# Which share of Au replaced by Ag gives Au (fcc) the wanted bulk modulus

The target is a bulk modulus of 96.1 GPa for Au (fcc), within 2.0 GPa, and the setting to find is the share of Au replaced by Ag. The runs used PET-MAD-S 1.6 in UPET 0.3.1. The available settings for runs are 0, 25, 50, 75 and 100 %, and no others.

The first setting is 50 %. The result is 104.4 GPa. This is above the target, and the direction is not yet known. A second run at 75 % gives 95.0 GPa. That meets the target: at 75 % the value is 95.0 GPa, after two runs.